The search looks among 14 films that contain indium for one with a surface energy of 2.06 J/m², within 0.07 J/m². Each candidate is calculated in turn with r2SCAN in VASP 6.6.1.

Earlier calculations give the mean nearest-neighbour distance of each candidate. The table below lists them.

| candidate | crystal structure | film | mean nearest-neighbour distance (Å) |
|---|---|---|---|
| YScInN3(010) | Imm2 | 7.1 Å | 2.2929 |
| In2AsP(001) | P2_13 | 11.1 Å | 2.5391 |
| In5Sb3As2(11-20) | R3m | 4.5 Å | 2.6949 |
| AlIn2AsP2(010) | Cm | 10.3 Å | 2.4313 |
| InCl(100) | Cmcm | 4.3 Å | 2.8212 |
| AlIn2SbAs2(11-20) | P3m1 | 4.3 Å | 2.5447 |
| In2TeSe(11-20) | R-3m | 6.4 Å | 2.8991 |
| AlInSbP(11-20) | P3m1 | 8.5 Å | 2.4611 |
| Al2InBP4(11-20) | P3m1 | 3.8 Å | 2.1656 |
| In5As4P(100) | I-4m2 | 6.4 Å | 2.6080 |
| AlGaInN3(100) | P2_1 | 9.8 Å | 1.9054 |
| AlGaInAs3(010) | Imm2 | 8.2 Å | 2.4735 |
| Sc5InN6(100) | C2/m | 14.3 Å | 2.1684 |
| AlGaInP3(010) | Cm | 3.9 Å | 2.3210 |

Earlier results for films that contain indium show that those with a larger mean nearest-neighbour distance mostly have a lower surface energy. This trend guided the choice of candidates.

First, In2TeSe(11-20) is tried. It gives a surface energy of 0.32 J/m².

This lies below the target. A smaller mean nearest-neighbour distance is needed. AlGaInP3(010) has 2.3210 Å and gives 0.69 J/m².

The value is too low. The search moves to a smaller mean nearest-neighbour distance. AlGaInN3(100), with 1.9054 Å, gives 2.03 J/m².

This is the crystal that was looked for. No further crystals were checked.